Finding a target elastic constant C11 among crystals that contain arsenic

In this part I wanted to find out which of 11 crystals that contain arsenic has an elastic constant C11 of 186.1 GPa, within 10.0 GPa. I calculated the elastic constant C11 for one candidate at a time with r2SCAN in VASP.

From earlier calculations, I already knew the mean nearest-neighbour distance of each candidate. These values are listed here:

| candidate | structure | mean nearest-neighbour distance (Å) |
|---|---|---|
| Al6AsN5 | P31m | 1.9363 |
| TiAs | NiAs type | 2.6039 |
| In3SbAs2 | I-4m2 | 2.6910 |
| Al4GaAs3P2 | I-4m2 | 2.4144 |
| Mg3As2 | P-3m1 | 2.6607 |
| KSn2AsBr2 | P-6m2 | 3.0957 |
| Ga2BAsP2 | I-4m2 | 2.2278 |
| TaAs | rock salt | 2.6215 |
| In2CdSnAs4 | I-42m | 2.6338 |
| In2SbAs | P-4m2 | 2.7145 |
| Al2AgAsSe2 | I-4m2 | 2.4656 |

I chose the next candidate based on earlier results for crystals that contain arsenic, where a larger mean nearest-neighbour distance usually comes with a lower elastic constant C11.

1. The first candidate I calculated was Al6AsN5, and its elastic constant C11 came out as 324.6 GPa.
2. Since the result was above the target, I moved to a larger mean nearest-neighbour distance and tried Ga2BAsP2 (2.2278 Å), which gave 195.1 GPa.

This crystal matches the target of 186.1 GPa within the tolerance, which ended my search.